Take 12 crystals of three elements. We're looking for a density of 8.534 g/cm³, to within 0.300 g/cm³. We compute one candidate at a time, with EAM in LAMMPS.

For each candidate we already know the mean atomic mass. Here it is:

```
candidate  structure  mean atomic mass (u)
AlFeCo2       P4/mmm                 50.17
Ta5W4Mo       P4/mmm                173.61
TaWMo           Cmmm                153.58
Ni6PdPt       P4/mmm                 81.71
AlCu2Pt         R-3m                 87.29
CoCu2Pt         P4mm                 95.28
TiTaCo6       P4/mmm                 72.80
TaPtMo2     P4_2/mmc                141.98
AlCu2Pt        P-3m1                 87.29
Fe3CoNi3          Cm                 57.51
TiTaMo2      Heusler                105.18
Fe2Co7Ni        P3m1                 58.29
```

In crystals of three elements, earlier results link the two. A higher mean atomic mass mostly means a higher density. We let that steer the choice.

1. Let's begin with TaWMo. We get 15.520 g/cm³.
2. Too high. So next we want a lower mean atomic mass. That's Fe3CoNi3, at 57.51 u. It gives 8.502 g/cm³.

That matches 8.534 g/cm³. This is the one. It took two runs.